### Biaxial strain in the (001) plane as a control of the mean nearest-neighbour distance in Zn4Cu4AsP3 (P-43m)

At which biaxial strain in the (001) plane does the mean nearest-neighbour distance of Zn4Cu4AsP3 (P-43m) come to 2.416 Å, within 0.001 Å? We answer this with PET-OMAD-S calculations in UPET. Calculations are available only at -3, -1.5, 0 and +1.5 %.

Starting at +1.5 %, we obtain 2.422 Å.

The value so far is too high. Since stretching a crystal usually moves its atoms apart, the next run used -1.5 %, which gave 2.416 Å.

With this, the search for 2.416 Å is complete after two runs.